The maximum zone-centre phonon frequency without LO shift of PtS2 (single layer) is to reach 310.23 cm⁻¹, within 0.70 cm⁻¹, by choice of the biaxial strain in its plane. Runs use PBE in VASP. Runs are possible only at the following settings: 0, +1.2, +2.4 and +4.8 %.

A first run at 0 % yields 324.75 cm⁻¹.

The result of the first run, made at an end of the range, is too high. Only settings on one side are left, and +1.2 % comes next, giving 319.05 cm⁻¹.

The last two runs, joined by a straight line, put the target at about +3.1 %. The run at +2.4 %, nearest available, gives 315.61 cm⁻¹.

Taking the last two runs as a straight line, the target falls at about +4.3 %. The closest setting available, +4.8 %, yields 309.85 cm⁻¹.

That is close enough to the target, so the search stops here.

Each run described above appears in the following table, in chronological order.

| strain (%) | max. phonon at Γ, no LO shift (cm⁻¹) |
|---|---|
| 0 | 324.75 |
| 1.2 | 319.05 |
| 2.4 | 315.61 |
| 4.8 | 309.85 |